**Finding the biaxial strain in the (0001) plane at which W2C (CdI2 type) reaches a target volume per atom**

The exercise asked at which biaxial strain in the (0001) plane the volume per atom of W2C (CdI2 type) reached 12.373 Å³, within 0.020 Å³. Calculations with r2SCAN in the unnamed plane-wave code were used to answer it. Runs could be carried out only at -1.6, -0.8, 0, +0.8 and +1.6 %, so the search was restricted to these settings.

The first run, at 0 %, gave 12.485 Å³. At this stage the value was too high. It is known that stretching a crystal usually gives it more volume. The search therefore continued with -1.6 %, and the result was 12.289 Å³. Treating the last two results as lying on a straight line gave an estimate of about -0.91 %, so the next run was made at -0.8 %, yielding 12.384 Å³. The value was within the tolerance of the target, which ended the search.